Selecting crystals that contain titanium by mean nearest-neighbour distance

Which of 9 crystals that contain titanium has a mean nearest-neighbour distance of 2.69 Å, within 0.02 Å? The mean nearest-neighbour distance is calculated with PET-OMAD-S in UPET 0.3.1, one candidate at a time.

Known values of mean atomic mass for all candidates:

| candidate | structure | mean atomic mass (u) |
|---|---|---|
| TiCoSn | P6_3/mmc | 75.2 |
| TiNb4AlC2 | P-6m2 | 58.8 |
| Hf5Ti5Nb2 | Pc | 109.8 |
| ZrTi5N6 | C2/m | 34.6 |
| Zr3TiNi4Sn4 | P-43m | 85.9 |
| HfTiW2O8 | Pmmm | 60.2 |
| Rb2NaTi2AgO6 | C2 | 41.1 |
| CaTiPN | R3m | 33.2 |
| TiAl2Ru3 | P-3m1 | 67.5 |

Among crystals that contain titanium, a higher mean atomic mass has mostly gone with a larger mean nearest-neighbour distance in earlier results, and the search uses this as a guide.

1. The search begins with HfTiW2O8, which gives 2.00 Å.
2. To bring the value up, Zr3TiNi4Sn4 is chosen for its higher mean atomic mass of 85.9 u. It yields 2.59 Å.
3. The result falls short of the target. Moving to a higher mean atomic mass, we take Hf5Ti5Nb2 (109.8 u), which gives 2.75 Å.

With three runs completed, the results and the guiding rule narrow the mean atomic mass of the wanted crystal to the range from 85.9 u to 109.8 u. The candidate list contains no untried crystal in this range, so the search ends here. The nearest result was 2.75 Å, for Hf5Ti5Nb2.